## Biaxial strain in the (001) plane and the density of MgSe (zinc blende)

This entry tracks a search over biaxial strain in the (001) plane for MgSe (zinc blende). The target is a density of 3.351 g/cm³ within 0.006 g/cm³, and each run uses r2SCAN in VASP. Available settings for the runs: -3, -1.5, 0, +1.5 and +3 %, and no others.

Starting point -1.5 % yields 3.310 g/cm³. Current result is too low, and stretching a crystal usually lowers its density. That points to -3 %, which comes out at 3.351 g/cm³. That is within tolerance, so the search stops here.